Question: at what biaxial strain in the (001) plane does the basal-plane Drude plasma energy of Mo (bcc) reach 8.42 eV, within 0.03 eV? I answered this with PW91 calculations in VASP. Only -1.6, -0.8, +0.8 and +1.6 % can be run, and nothing in between.

First run, at +1.6 %: 8.31 eV. Result of the first run is too low, and it was taken at the outermost setting. The search therefore continues on the only side left, with -0.8 %, giving 8.70 eV. Fitting a line through the last two results puts the target near +0.92 %. I ran the nearest setting, +0.8 %: 8.44 eV. The target was 8.42 eV, and this result is within the tolerance, which ends the search.